# Determination of the strain along [11-20] under uniaxial stress at which ZnSiO3 (R32) attains a specified density

Which strain along [11-20] under uniaxial stress gives ZnSiO3 (R32) a density of 5.227 g/cm³, to a tolerance of 0.006 g/cm³? Runs with rigid-ion Morse in LAMMPS 22 Jul 2025 settle the question. The available runs are limited to the settings 0, +1.5, +3 and +4.5 %.

A first run at 0 % gives 5.247 g/cm³. The value so far is too high. Since stretching a crystal usually lowers its density, the next setting is +1.5 %, which gives 5.215 g/cm³. Settings 0 % and +1.5 %, which are neighbours, give results either side of 5.227 g/cm³, and neither lies within the tolerance, so no setting is found. The closest result is that of +1.5 %, namely 5.215 g/cm³. A straight-line estimate puts the target at about +0.9 %.